# Searching crystals that contain zinc for a target maximum zone-centre phonon frequency without LO shift

To find which of 10 crystals that contain zinc reaches a maximum zone-centre phonon frequency without LO shift of 364.66 cm⁻¹ within 10.00 cm⁻¹, the candidates are calculated one after another with SIESTA at the PBEsol+D3(BJ) level.

Earlier calculations provide the volume per atom for every candidate, as summarised below.

| candidate | volume per atom (Å³) |
|---|---|
| Mg5ZnTe6 (P-31m) | 24.8 |
| ZnSnO2 (P2_1/m) | 14.4 |
| ZnHgAsI (P3m1) | 27.9 |
| Mg3ZnO4 (Cmmm) | 9.3 |
| ZnCdAsI (P3m1) | 27.7 |
| Zn5Te2S3 (I-4m2) | 22.4 |
| ZnHgSe2 (R3m) | 24.7 |
| MgZnSe2 (P6_3mc) | 24.1 |
| Zn2HgTe2Se (I-4m2) | 28.0 |
| ZnSnO3 (R32) | 11.4 |

The choice of candidates was guided by earlier results for crystals that contain zinc, in which a larger volume per atom is mostly accompanied by a lower maximum zone-centre phonon frequency without LO shift.

1. The search starts with ZnHgSe2, for which the calculation gives 233.96 cm⁻¹.
2. Too low a result leads next to Zn5Te2S3, whose volume per atom of 22.4 Å³ is smaller, and the calculation gives 313.36 cm⁻¹.
3. Since the target is undershot, the next candidate is ZnSnO2, whose volume per atom is smaller at 14.4 Å³, and it returns 573.23 cm⁻¹.

After three runs, the search ends without a match. Both the accumulated results and the selection rule point to a volume per atom between 14.4 Å³ and 22.4 Å³ for the sought crystal, but no remaining candidate lies in this range, and the nearest result, 313.36 cm⁻¹, belongs to Zn5Te2S3.